**Screening crystals of space group Imm2 for a target Debye temperature**

The question was which of 13 crystals of space group Imm2 had a Debye temperature of 734.28 K, within 20.00 K. The Debye temperature was calculated for one candidate at a time with PBEsol in VASP.

Before the search, the volume per atom of every candidate was available from earlier work, and these values were tabulated as follows.

\begin{tabular}{lr}
\hline
candidate & volume per atom (Å³) \\
\hline
In5As4P & 27.659 \\
TaNbAs2 & 17.118 \\
B3SbAsP & 14.225 \\
Mg3Te2Se & 30.782 \\
Al2GaSbP2 & 22.957 \\
In3SbAsP & 29.273 \\
TaVN2 & 9.603 \\
AlGa3InAs5 & 23.787 \\
MgZn2SeS2 & 21.349 \\
GaInBP3 & 18.449 \\
Ga3SbAsP & 23.593 \\
Zn3TeSeS & 23.057 \\
Al3SbAsP & 24.011 \\
\hline
\end{tabular}

For crystals of space group Imm2, a larger volume per atom had mostly coincided with a lower Debye temperature in earlier results, so candidates were selected with this in mind. The search began with Mg3Te2Se, which gave 199.07 K. As the result lay below the target, TaVN2 was taken next for its smaller volume per atom of 9.603 Å³, and it gave 734.25 K. This was the crystal that had been sought, and the search ended there.